Finding a suitable Young's modulus among crystals of space group R3m

In this example we search 13 crystals of space group R3m for one with a Young's modulus of 60 GPa, within 4 GPa. Each candidate's Young's modulus is calculated in turn with MACE-MPA-0 in MACE.

Earlier calculations give the mean nearest-neighbour distance for every candidate, as shown here.

| candidate | mean nearest-neighbour distance (Å) |
|---|---|
| Sn4Te3S5 | 2.7008 |
| Sc3In2N5 | 2.1353 |
| AlGaCO | 1.9255 |
| ZnCuTeS | 2.3736 |
| YInSeO | 2.5694 |
| Al2In3As2P3 | 2.5044 |
| Ge2SnC | 2.1591 |
| Ga8As4P3N | 2.2938 |
| HfTaAl4C5 | 2.0576 |
| Al2SbAs | 2.5261 |
| Si7Ge7SnC | 2.2825 |
| CdSnTeSe | 2.9882 |
| Cu4SnAs10 | 2.4328 |

Earlier results for crystals of space group R3m show that those with a larger mean nearest-neighbour distance mostly have a lower Young's modulus. We use this to guide our choice. First, HfTaAl4C5: the calculation gives 299 GPa. Since the value is too high, we look for a larger mean nearest-neighbour distance. CdSnTeSe has 2.9882 Å, and its result is 38 GPa. That falls short of the target, so we choose a candidate with a smaller mean nearest-neighbour distance, namely Sn4Te3S5 at 2.7008 Å. The calculation gives 39 GPa. Too low. Following the rule of thumb, we move to a smaller mean nearest-neighbour distance and try Al2SbAs (2.5261 Å), which gives 72 GPa. The last two results define a straight line that reaches the target at a mean nearest-neighbour distance of about 2.5896 Å. YInSeO, with 2.5694 Å, is the closest of the remaining crystals, and it gives 63 GPa. This is close enough, so this crystal is our answer after five runs.